## Picking a crystal by its band gap: a look at crystals that contain fluorine

Among 14 crystals that contain fluorine, we calculate the band gap of one candidate at a time with revPBE in GPAW, looking for one within 0.200 eV of 6.869 eV.

The table below collects the mean nearest-neighbour distance of each candidate, taken from earlier calculations.

```
candidate,mean nearest-neighbour distance (Å)
Rb2KGaF6 (Fm-3m),2.2815
ScCuF4 (R-3m),2.1660
NaGaF4 (I-4m2),1.9793
ScAuF4 (R-3m),2.2041
MgF2 (fluorite),2.1870
SrF2 (fluorite),2.5716
Rb2KCrF6 (Fm-3m),2.2748
InF3 (ReO3 type),2.1066
Rb2KFeF6 (Fm-3m),2.3060
CaF2 (fluorite),2.4186
CdF2 (fluorite),2.3973
BaF2 (fluorite),2.7500
ScF3 (ReO3 type),2.0461
K2NaYF6 (Fm-3m),2.4021
```

For crystals that contain fluorine, earlier results show that mean nearest-neighbour distance and band gap tend to rise together: a larger mean nearest-neighbour distance mostly means a larger band gap. We use this to pick the next candidate.

ScF3 goes first, and its band gap comes out at 6.067 eV. The value lies below the target. A crystal with a larger mean nearest-neighbour distance should help, so InF3 (2.1066 Å) is next, giving 3.614 eV. Contrary to the rule of thumb, InF3 takes us further from the target. The mean nearest-neighbour distance is clearly not the whole story, but the search continues. Since the value falls short, we look for a larger mean nearest-neighbour distance and choose CdF2, with 2.3973 Å. Its result is 2.935 eV. CdF2 breaks the rule of thumb. Its result lies further from the target, which shows that the mean nearest-neighbour distance alone does not decide the outcome. Since the value falls short, we look for a larger mean nearest-neighbour distance and choose BaF2, with 2.7500 Å. Its result is 6.749 eV. This crystal fits the target of 6.869 eV, and the search ends here.